### A search over share of La replaced by Y for a target lattice parameter c in La2TaNbO8 (C2)

We want to find the share of La replaced by Y at which La2TaNbO8 (C2) has a lattice parameter c of 5.0755 Å, to within 0.0050 Å. The calculations are done with PBEsol in CP2K 2026.2. Each run must use one of the settings 0, 25, 50, 75 and 100 %. Other settings are not available.

We begin with 100 %, which yields 5.0437 Å. Because the opening run was made at an extreme setting and already gave a value that is too low, the search can only move in one direction. We continue with 75 %, which yields 5.0738 Å. The result is within the tolerance, which completes the search. In total we made two runs.